The question is at which pressure the density of AlCo (CsCl type) reaches 6.48 g/cm³, within 0.02 g/cm³. Calculations with PBEsol in ABINIT 10.8.3 answer it. Calculations can be performed at 0, 2.5, 5 and 10 GPa and at no other setting.

A first run at 0 GPa gives 6.31 g/cm³. The last result was too low. It follows from physics that pressure raises the density. The search accordingly proceeds to 2.5 GPa. The run gives 6.39 g/cm³.

By a straight line through the last two points, the target lies near 5.3 GPa. 5 GPa is the nearest setting available. It yields 6.47 g/cm³. The setting 5 GPa gives 6.47 g/cm³. The target is met after three runs.

Below, the runs are listed in the order in which they were carried out.

| pressure (GPa) | density (g/cm³) |
|---|---|
| 0 | 6.31 |
| 2.5 | 6.39 |
| 5 | 6.47 |